The density of crystals of space group P3m1 that contain tellurium and the search for a target value

The aim was to find, among 11 crystals of space group P3m1 that contain tellurium, a crystal with a density of 5.04 g/cm³ within 0.20 g/cm³. Calculations used PBEsol in VASP, one candidate after another.

For each candidate, the table gives the known mean atomic mass.

| candidate | mean atomic mass (u) |
|---|---|
| CaZnHgTe3 | 114.81 |
| BeHg2Te3 | 132.17 |
| Mg4TeS3 | 40.12 |
| Mg3Te2S | 60.03 |
| Cd3TeSe2 | 103.80 |
| MgCdHgTe3 | 120.02 |
| Mg2Zn3HgTe6 | 100.91 |
| Hg2TeSe | 151.94 |
| MgCuTe2 | 85.76 |
| CrPb2TeSe2 | 125.32 |
| ZnBeTe2 | 82.40 |

We guided the choice by a trend seen in earlier results for crystals of space group P3m1 that contain tellurium. Those with a higher mean atomic mass mostly show a higher density.

1. The first candidate is Hg2TeSe. Its density is 7.93 g/cm³.
2. The value is too high. The next candidate, Mg2Zn3HgTe6, has a lower mean atomic mass of 100.91 u and gives 5.44 g/cm³.
3. The linear estimate for the mean atomic mass is 92.71 u. Among those left, MgCuTe2 is closest, at 85.76 u. Its value is 5.01 g/cm³.

This crystal meets the target of 5.04 g/cm³, and the search ends.